Finding the strain along [001] under uniaxial stress at which TiO2 (rutile) attains a target volume per atom

This section determines the strain along [001] under uniaxial stress at which TiO2 (rutile) has a volume per atom of 10.350 Å³, to within 0.005 Å³, using PET-MAD-S 1.6 calculations in UPET. I could run the calculations only at the following settings: -1.5, -0.75, 0, +0.75 and +1.5 %.

At 0 %, the first calculation yielded 10.402 Å³. The last result was too high, and because stretching a crystal usually gives it more volume, the following run used −0.75 %. It returned 10.374 Å³.

The last two runs, joined by a straight line, point to about −1.39 %. I therefore calculated at −1.5 % and obtained 10.348 Å³. With this value inside the tolerance, I ended the search, having made three runs.